At which share of Pb replaced by Sn does the formation energy of Pb4TeSe2S (Pmmm) come to -0.49 eV/atom? The tolerance is 0.01 eV/atom. Runs are done with LDA in CP2K. Calculations can be done for 0, 25, 50, 75 and 100 % and for no other settings.

The first run is at 100 %. It gives -0.36 eV/atom. Run one was at an extreme setting. The value was above the target. Only one direction is left to search. 50 % was tried next. Result: -0.41 eV/atom. The change was in the right direction. A further step to 25 % gives -0.45 eV/atom. The last two points on a straight line give about 0 % for the target. The run goes to 0 %, the nearest option, and gives -0.48 eV/atom. This is close enough. The search is complete after four runs.